The question is at which biaxial strain in the (001) plane the mean nearest-neighbour distance of AlCo (CsCl type) reaches 2.4764 Å, within 0.0010 Å. Calculations with PET-OMat-S in UPET answer it. Calculations can be performed at -1.6, -0.8, 0, +0.8 and +1.6 % and at no other setting.

The first run is made at 0 %. It gives 2.4692 Å.
The last result was too low. It follows from physics that stretching a crystal usually moves its atoms apart. The search accordingly proceeds to +1.6 %. The run gives 2.4840 Å.
A straight line through the last two runs reaches the target at about +0.78 %. The nearest available setting is +0.8 %. It gives 2.4760 Å.
The condition is fulfilled. No further runs are needed.

The following table gives every run described so far. The rows follow the order in which the runs were made.

| strain (%) | mean nearest-neighbour distance (Å) |
|---|---|
| 0 | 2.4692 |
| 1.6 | 2.4840 |
| 0.8 | 2.4760 |